**Which of the crystals of space group Cmmm has the wanted Debye temperature?**

I searched 11 crystals of space group Cmmm for one with a Debye temperature of 314.6 K, allowing 20.0 K either way. The Debye temperature of each candidate came from a separate PBE calculation in VASP.

We already have the volume per atom of each candidate from previous calculations. They are:

```json
[
  {"candidate": "Mg5ZnO6", "volume per atom (Å³)": 9.7},
  {"candidate": "NbSi", "volume per atom (Å³)": 15.9},
  {"candidate": "WMoSi4", "volume per atom (Å³)": 13.6},
  {"candidate": "Mg5ZnSe6", "volume per atom (Å³)": 20.6},
  {"candidate": "Mg5ZnS6", "volume per atom (Å³)": 17.6},
  {"candidate": "LiZr2InNi", "volume per atom (Å³)": 18.5},
  {"candidate": "LiTa2AgO6", "volume per atom (Å³)": 12.1},
  {"candidate": "Y4TeSeO4", "volume per atom (Å³)": 18.7},
  {"candidate": "TaInS2O2", "volume per atom (Å³)": 17.0},
  {"candidate": "HfSnO4", "volume per atom (Å³)": 12.7},
  {"candidate": "VAlO4", "volume per atom (Å³)": 9.5}
]
```

The choice is guided by earlier results for crystals of space group Cmmm: in those, a larger volume per atom mostly came with a lower Debye temperature.

The search begins with NbSi. Its Debye temperature is 458.2 K.

The result is above the target. I therefore moved to a crystal with a larger volume per atom, namely Y4TeSeO4 (18.7 Å³), which gives 310.2 K.

That is close enough to 314.6 K, so the search stops with this crystal.